Among 13 crystals of space group P3m1, one with a maximum zone-centre phonon frequency without LO shift of 992.50 cm⁻¹ (tolerance 20.00 cm⁻¹) is sought. The maximum zone-centre phonon frequency without LO shift is calculated candidate by candidate using PBE+D3 in GPAW 26.7.0. Earlier calculations give the following volume per atom for the candidates:

```
candidate  volume per atom (Å³)
Ga2AsP                   22.165
In2AsP                   27.229
InBSbAs                  23.041
ZnSiN2                   10.610
ZnCdTe2                  31.263
Ga4Te3S                  28.751
GaAlAs2                  23.340
Cd2SeS                   26.662
GeSeS                    21.622
ZnCdSe2                  25.411
GaAlN2                   11.285
Al4Se3S                  24.330
AlGaSbAs                 26.464
```

Among crystals of space group P3m1, a larger volume per atom has mostly gone with a lower maximum zone-centre phonon frequency without LO shift in earlier results. The search uses this to pick the next candidate. GeSeS is tried first and gives 348.67 cm⁻¹. Too low, so ZnSiN2 is chosen next for its smaller volume per atom of 10.610 Å³. Its result is 999.94 cm⁻¹. That matches the target of 992.50 cm⁻¹, and the search stops after two runs.